## Ionisation energy of sheets that contain platinum: locating a target value

Problem: which of 11 sheets that contain platinum has an ionisation energy of 5.310 eV, within 0.050 eV? The ionisation energy is calculated with PBE+D3(BJ) in VASP, one candidate at a time. From earlier calculations, the band gap of every candidate is known. The values are:

| candidate | form | band gap (eV) |
|---|---|---|
| ZrPtSn2Se8 | 2 layers | 0.372 |
| PtSn2Se4S2 | single layer | 1.002 |
| PdPtCl4 | 2 layers | 1.055 |
| VPt2Se6 | 2 layers | 0.176 |
| PtSn2Se2S4 | single layer | 1.429 |
| Pt4SnSe10 | 2 layers | 0.331 |
| Zr2PtSnS8 | single layer | 0.959 |
| HfPt3Se8 | 2 layers | 0.306 |
| PtS2 | parallel, S over S | 1.360 |
| PtSnSe4 | 3 layers | 0.371 |
| PtSe2 | parallel, Se over Se | 0.830 |

Earlier results for sheets that contain platinum show that those with a larger band gap mostly have a higher ionisation energy. This guides the choice of the next candidate.

The first candidate is PtS2. Its ionisation energy comes out at 6.009 eV. Since the value exceeds the target, we move to a smaller band gap and take PtSe2, whose band gap is 0.830 eV. The result is 5.298 eV. This crystal meets the target 5.310 eV within the tolerance, so it is the one sought. The search ends after two runs.